We look for the strain along [111] under uniaxial stress at which InP (zinc blende) has a mean nearest-neighbour distance of 2.5515 Å. A deviation of up to 0.0020 Å is accepted. Each run is a PBE calculation with VASP. Only the settings -2.4, -1.2, 0, +1.2 and +2.4 % are available for runs.

Run 1 is at 0 % and gives 2.5802 Å.
The last result is too high. The relevant physics is that stretching a crystal usually moves its atoms apart. -1.2 % lies on the side this suggests. Its result is 2.5658 Å.
The last two runs suggest, by a straight line, a setting of about -2.4 %. The closest we can use is -2.4 %. It gives 2.5525 Å.
This value is close enough to the target of 2.5515 Å. The search took three runs.